Which of 12 crystals that contain scandium reaches an effective electron mass of 0.52 mₑ, within 0.03 mₑ? To answer this, I computed the effective electron mass of one candidate at a time with PBE in PySCF. I took the crystal structures from earlier relaxations performed with PBEsol.

Table 1 lists the minimum direct gap of each candidate, taken from earlier calculations.

| candidate | minimum direct gap (eV) |
|---|---|
| ScAl2GaN4 (P3m1) | 3.1 |
| Sc2AlInN4 (P4/mmm) | 0.8 |
| LuScAl2O6 (Fm-3m) | 1.8 |
| ScInN2 (P3m1) | 1.5 |
| ScAlGaN3 (P3m1) | 2.1 |
| YScAlN3 (P3m1) | 1.5 |
| ScAlInN3 (P3m1) | 2.3 |
| Sc5InN6 (P2/m) | 0.5 |
| ScInAg2O4 (P-3m1) | 1.6 |
| YScInN3 (P3m1) | 2.0 |
| ScB3N4 (P-43m) | 3.6 |
| LaScO3 (P3m1) | 3.8 |

Earlier results for crystals that contain scandium show that those with a larger minimum direct gap mostly have a larger effective electron mass. I used this trend to guide the choice of candidates.

I began with ScAl2GaN4 and found an effective electron mass of 0.94 mₑ. Since the result is above the target, the next candidate was ScInN2, with a smaller minimum direct gap of 1.5 eV. This gave 0.21 mₑ. A linear estimate from the last two results places the target near a minimum direct gap of 2.2 eV. The nearest remaining candidate is ScAlInN3, with 2.3 eV, which gave 0.54 mₑ. This agrees with 0.52 mₑ within the tolerance, so no further candidates needed to be examined.